The strain along [110] under uniaxial stress at which CoPt3 (Cu3Au type) attains a prescribed uniaxial stress

The question is at which strain along [110] under uniaxial stress the uniaxial stress of CoPt3 (Cu3Au type) reaches -4.968 GPa, within 0.500 GPa. It is answered by calculations with PBEsol in VASP. At settings other than -1.5, -0.75, +0.75 and +1.5 %, no runs could be done.

The search begins at +0.75 %, where the result is 2.178 GPa. The current result is too high, and more stretching needs more tensile stress. This fixes the side on which the next setting is chosen. At -0.75 % the calculation gives -2.487 GPa. A straight line fitted through the two latest points meets the target near -1.55 %. The closest setting available, -1.5 %, yields -5.270 GPa. Since this value satisfies the tolerance, the search terminates after three runs.

For reference, the complete sequence of runs is given below.

```
strain (%)  uniaxial stress (GPa)
0.75                        2.178
-0.75                      -2.487
-1.5                       -5.270
```